This search looks for the pressure that gives CrTeO6 (P4mm) a density of 4.819 g/cm³, to within 0.040 g/cm³. Each run is a PBEsol calculation in VASP. Calculations are available only at 0, 5, 10 and 20 GPa.

A first calculation at 0 GPa yields 4.441 g/cm³.

The last result was too low. In general, pressure raises the density. This led to 10 GPa as the next setting, with a result of 4.705 g/cm³.

The last step went the right way but not far enough. The next run is at 20 GPa, further on. It gives 4.916 g/cm³.

Between the neighbouring settings 10 GPa and 20 GPa, the result crosses the target of 4.819 g/cm³. Both results remain outside the tolerance. Of the two, 20 GPa comes closest, with 4.916 g/cm³. By a straight line, the target would be reached at about 15.4 GPa.